### Finding the strain along [0001] under uniaxial stress at which ScFeBi2O6 (R3) reaches a target volume per atom

Finding the strain along [0001] under uniaxial stress at which the volume per atom of ScFeBi2O6 (R3) is 12.842 Å³, within 0.020 Å³, took several PBEsol calculations in VASP, which I describe below. The settings open to us are -1.2, 0, +1.2 and +2.4 %, and no other values can be run.

The first setting was 0 %, with a result of 12.937 Å³. Since the value was too high and stretching a crystal usually gives it more volume, the sensible next step was −1.2 %. It gave 12.837 Å³. Since this lies within the tolerance, the search was complete after two runs.